The pressure at which HfAlPd2 (Heusler) reaches the wanted maximum zone-centre phonon frequency without LO shift

You wanted to know what pressure brings the maximum zone-centre phonon frequency without LO shift of HfAlPd2 (Heusler) to 252 cm⁻¹, give or take 2 cm⁻¹. I ran PBEsol calculations in CP2K to find out. The calculations can only be run at 0, 4, 8 and 16 GPa.

Starting at 0 GPa, I obtained 241 cm⁻¹.

The opening run took the setting at one limit of the range and fell short. Every remaining candidate therefore lay on one side, and 4 GPa came next, giving 253 cm⁻¹.

That falls within the tolerance, so no further runs were needed.

Interpolating between the runs, exactly 252 cm⁻¹ would be reached at about 3.67 GPa.